This memo describes a search for the isotropic strain at which PbS (rock salt) has a pressure of 1.2 GPa, within 0.4 GPa. Each run is a calculation with LDA in the unnamed plane-wave code. The available settings are limited to -3, -1, -0.5 and +1.5 %, and no runs are possible between or beyond them.

At −1 %, the first calculation gives 2.1 GPa. With the result too high, the choice of the next setting follows from the fact that compressing the lattice raises the pressure. Running +1.5 % gives −2.6 GPa. A straight line through the last two runs reaches the target at about −0.52 %. The nearest available setting is −0.5 %, which gives 1.0 GPa. This is within the tolerance, so the search ends here after three runs.